# Screening crystals that contain nitrogen for a target band gap

Of 10 crystals that contain nitrogen, which reaches a band gap of 4.058 eV (tolerance 0.100 eV)? Each candidate is calculated in turn with HSE06 in VASP 6.6.1. Geometries come from an earlier relaxation with r2SCAN. The mean atomic mass is already known for each candidate:

```
candidate    structure  mean atomic mass (u)
AlGa2SbN2         P3m1                    53
Sc3Al3GaBN8         Pm                    26
GaIn3N4             Pm                    59
ScGa5N6             R3                    40
Al5GaN6          P-6m2                    24
Sc6AlGaN8           C2                    30
Y2Sc2AlInN6       P2/m                    41
AlIn5N6             R3                    57
Al3In3Sb2N4       P3m1                    60
La2HfS2N2        P-6m2                    78
```

Earlier results for crystals that contain nitrogen show that a higher mean atomic mass mostly goes with a smaller band gap. This guides the choice of the next candidate. The first candidate, ScGa5N6, gives 3.428 eV. A lower mean atomic mass should raise the result. Candidate Sc6AlGaN8 (30 u) gives 1.558 eV. The result for Sc6AlGaN8 moved away from the target, against the rule of thumb. The mean atomic mass is not all that counts. Being below the target, this result points to a crystal with a lower mean atomic mass. Al5GaN6, whose mean atomic mass is 24 u, gives 4.069 eV. This crystal meets the target within tolerance, found after three runs. End of search.